We wish to identify which of 9 crystals of space group I-4 comes within 0.20 eV of a band gap of 3.26 eV. Each candidate is calculated separately in GPAW with HSE06@PBE. Before these calculations were made, the structures were relaxed with r2SCAN.

The following table lists the known mean atomic mass of each crystal.

```
candidate	mean atomic mass (u)
AlAsO4	28
AlPO4	20
Hf2NbAlO8	50
AlNO4	17
Ca2WTeO8	43
Be4HgTe5	87
AlSbO4	35
BPO4	18
ZnAl2Se4	62
```

Earlier results for crystals of space group I-4 show that those with a higher mean atomic mass mostly have a smaller band gap. We use this trend to guide our choice.

Our starting candidate is Hf2NbAlO8, whose band gap is found to be 5.01 eV.

Since the value is too high, the next candidate should have a higher mean atomic mass. We take ZnAl2Se4 (62 u) and find 3.21 eV.

This crystal meets the target within the tolerance, which concludes the search.